Target: a longitudinal speed of sound of 7.30 km/s, within 0.30 km/s, among 14 crystals of space group R-3m. Each candidate is calculated in turn with PET-OMat-S+D3(BJ) in UPET.

Known values of the mean nearest-neighbour distance, from earlier calculations, are as follows.

```json
[
  {"candidate": "Sc2AlInN4", "mean nearest-neighbour distance (Å)": 2.1905},
  {"candidate": "Si3Ge3N8", "mean nearest-neighbour distance (Å)": 1.8857},
  {"candidate": "Sc3In2N5", "mean nearest-neighbour distance (Å)": 2.2682},
  {"candidate": "P2Se3", "mean nearest-neighbour distance (Å)": 2.5480},
  {"candidate": "MgZrN2", "mean nearest-neighbour distance (Å)": 2.2292},
  {"candidate": "Cs4ZrHfBr12", "mean nearest-neighbour distance (Å)": 2.9001},
  {"candidate": "AlInCu2O4", "mean nearest-neighbour distance (Å)": 1.9038},
  {"candidate": "Y2Sc3N5", "mean nearest-neighbour distance (Å)": 2.3011},
  {"candidate": "BaNb2P2O11", "mean nearest-neighbour distance (Å)": 1.7416},
  {"candidate": "Ti3Si3N8", "mean nearest-neighbour distance (Å)": 1.9054},
  {"candidate": "LuTaO4", "mean nearest-neighbour distance (Å)": 2.0985},
  {"candidate": "CsPt2Te3", "mean nearest-neighbour distance (Å)": 2.7793},
  {"candidate": "Ba2PI", "mean nearest-neighbour distance (Å)": 3.3068},
  {"candidate": "InP", "mean nearest-neighbour distance (Å)": 2.3858}
]
```

Earlier results for crystals of space group R-3m show that those with a larger mean nearest-neighbour distance mostly have a lower longitudinal speed of sound. This guides the choice of candidates.

1. Starting with CsPt2Te3 gives a longitudinal speed of sound of 2.32 km/s.
2. The value is below target. A smaller mean nearest-neighbour distance should help, so Ti3Si3N8 (mean nearest-neighbour distance 1.9054 Å) was run next and gives 9.52 km/s.
3. Linear estimate from the last two results: a mean nearest-neighbour distance of about 2.1749 Å. The closest candidate left is Sc2AlInN4, at 2.1905 Å, which yields 8.12 km/s.
4. A straight line through the last two results puts the target at a mean nearest-neighbour distance of about 2.3575 Å. Of the remaining candidates, InP comes nearest (2.3858 Å), and it gives 4.56 km/s.
5. On a linear estimate, the target corresponds to a mean nearest-neighbour distance of about 2.2355 Å. Running MgZrN2, the closest remaining candidate at 2.2292 Å, gives 8.26 km/s.
6. Drawing a straight line through the last two points places the target near a mean nearest-neighbour distance of 2.2698 Å. Sc3In2N5 (2.2682 Å) is nearest among those left and gives 7.45 km/s.

Target of 7.30 km/s met. This crystal is the one the search was after.